Which of 13 crystals of space group Pm has a maximum zone-centre phonon frequency without LO shift of 462 cm⁻¹, within 20 cm⁻¹? We calculate the maximum zone-centre phonon frequency without LO shift for one candidate at a time, with SevenNet-l3i5+D3(BJ) in SevenNet. Below is the bulk modulus of each candidate, as found in earlier calculations.

```
candidate   bulk modulus (GPa)
WMo3S8                      67
ZrHfSeS5                    30
ZnSn5O6                     33
GaIn3Se3S                   30
GaInSe2                     29
Ga4Se3S                     34
HfSi4GeN8                  184
AlGaIn6N8                  141
TiPtSe2S2                   56
PtSnSe2S2                   44
W3MoTe2Se6                  51
SiGePb2O8                  139
ZrHfSe3S                    38
```

Among crystals of space group Pm, a higher bulk modulus mostly goes with a higher maximum zone-centre phonon frequency without LO shift. Earlier results show this. It guides our choice. We start with GaInSe2. The result is 261 cm⁻¹. This is too low. So we pick a crystal with a higher bulk modulus: WMo3S8, with 67 GPa. It gives 458 cm⁻¹. The result is close enough to 462 cm⁻¹, and the search stops here.